## Search over strain along [010] under uniaxial stress for a set density in W2Mo2Si5Ge3 (Pm)

The target is a density of 8.990 g/cm³ for W2Mo2Si5Ge3 (Pm), with a tolerance of 0.010 g/cm³. The setting varied is strain along [010] under uniaxial stress. Each run is a PBEsol calculation in GPAW. Only 0, +1, +2 and +3 % can be used as settings.

The first calculation is done at 0 %. It gives 9.114 g/cm³. So far the result is too high. Since stretching a crystal usually lowers its density, the search moves to +2 %. The value there is 8.984 g/cm³. That is within the allowed distance from 8.990 g/cm³. The search is complete.